This search goes through 11 crystals that contain carbon, calculating one elastic constant C33 at a time with MACE-MPA-0 in MACE, until one comes within 20 GPa of 287 GPa. From earlier calculations, the candidates have the following values of volume per atom.

| candidate | structure | volume per atom (Å³) |
|---|---|---|
| TiNb2SiC4 | P3m1 | 12.968 |
| Zr2WC3 | I4/mmm | 12.075 |
| V3Ga2Fe3C2 | P-4m2 | 11.530 |
| VW4C5 | P-6m2 | 10.075 |
| HfTa4NbC2N4 | P3m1 | 11.214 |
| Hf2Si3C5 | P3m1 | 12.686 |
| Nb5SiC6 | P31m | 12.788 |
| TaNbC2 | P4/mmm | 11.309 |
| ZrSi5Ge2C4 | R3 | 14.046 |
| HfTaNbC3 | I4mm | 11.678 |
| NbCrAlC | P6_3mc | 12.991 |

Earlier results for crystals that contain carbon show that those with a larger volume per atom mostly have a lower elastic constant C33. We use this to guide the choice of the next candidate.

We begin with Hf2Si3C5. Its elastic constant C33 comes out as 349 GPa. That is too high. Moving to a larger volume per atom, we take NbCrAlC, whose volume per atom is 12.991 Å³. Its result is 285 GPa. With a result this close to 287 GPa, this crystal is the answer, found after two runs.